**A crystal of required maximum zone-centre phonon frequency without LO shift, sought among crystals of four elements**

Which of 12 crystals of four elements has a maximum zone-centre phonon frequency without LO shift of 701 cm⁻¹, within 30 cm⁻¹? The maximum zone-centre phonon frequency without LO shift is calculated for one candidate at a time with MACE-MPA-0+D3(BJ) in MACE. Earlier calculations give the bulk modulus of every candidate, as set out in the following table.

```
candidate           bulk modulus (GPa)
YSc4In2N7 (Cm)                  182.50
InCuSeS (Cc)                     66.31
SrTi2PbO6 (Fm-3m)               182.08
Al5GaAs4P2 (Cm)                  91.14
Al3BP2N2 (P-4m2)                133.85
Hf2Zn2GeO8 (C2/m)                71.52
WMoTeSe3 (C2/m)                  63.06
AlGaCu2O4 (P-3m1)               163.40
ZrSi4GeO12 (C2)                  34.13
K2Hg2SbAs (P-6m2)                27.26
BiSbTe2Se (P2_1/m)               33.81
ScAlCu2O4 (C2/m)                155.21
```

In earlier results for crystals of four elements, those with a higher bulk modulus have mostly shown a higher maximum zone-centre phonon frequency without LO shift. The search makes use of this.

The first candidate is Al5GaAs4P2, with a maximum zone-centre phonon frequency without LO shift of 411 cm⁻¹.

The value lies below the target, so ScAlCu2O4, whose bulk modulus of 155.21 GPa is higher, is calculated next, giving 720 cm⁻¹.

The result falls within the tolerance of the target, so this is the crystal being sought.